# Screening crystals of 5 elements for a target band gap

The task is to find, among 13 crystals of 5 elements, a crystal whose band gap is 1.80 eV within 0.10 eV. Each candidate is calculated in turn with PBEsol, using Quantum ESPRESSO.

We begin with the mean nearest-neighbour distance of each candidate, known from previous calculations and set out below.

<table>
<tr><th>candidate</th><th>mean nearest-neighbour distance (Å)</th></tr>
<tr><td>LaScAlBiO6 (R3)</td><td>2.0253</td></tr>
<tr><td>Hf2TiSnPb4O12 (I4mm)</td><td>2.0764</td></tr>
<tr><td>Mg8Hg4TeSe4S7 (P3m1)</td><td>2.5091</td></tr>
<tr><td>K2Ga2TeSO2 (Pmm2)</td><td>2.2282</td></tr>
<tr><td>La2B4BrClO8 (P1)</td><td>1.6727</td></tr>
<tr><td>K3TaNb2B2O12 (Amm2)</td><td>1.8401</td></tr>
<tr><td>CoPtIrRuSi8 (Pmm2)</td><td>2.3587</td></tr>
<tr><td>Zn3CdHg2Te3Se3 (P31m)</td><td>2.5879</td></tr>
<tr><td>SiGeSn2Se4S4 (C2)</td><td>2.2692</td></tr>
<tr><td>BaWMoPbO8 (I-4)</td><td>1.9311</td></tr>
<tr><td>LiNbAlBiO6 (Pm)</td><td>1.9277</td></tr>
<tr><td>AlGa2InP2N2 (P2)</td><td>2.0998</td></tr>
<tr><td>NiPd2PtSi3Ge (Pm)</td><td>2.3837</td></tr>
</table>

For crystals of 5 elements, earlier results indicate that the band gap is mostly smaller where the mean nearest-neighbour distance is larger. We let this steer the search.

The first candidate is Hf2TiSnPb4O12, whose band gap comes out at 2.34 eV. That is too high, so we turn to a crystal with a larger mean nearest-neighbour distance: K2Ga2TeSO2, whose mean nearest-neighbour distance is 2.2282 Å. It gives 0.00 eV. A linear estimate from the last two results points to a mean nearest-neighbour distance of roughly 2.1114 Å. Among those not yet tried, AlGa2InP2N2 lies nearest with 2.0998 Å, and we obtain 0.00 eV. After three runs, the position is as follows. The search rule and the values already obtained place the wanted mean nearest-neighbour distance between 2.0764 Å and 2.0998 Å, yet no remaining candidate lies within those limits. The nearest we came was Hf2TiSnPb4O12, with 2.34 eV.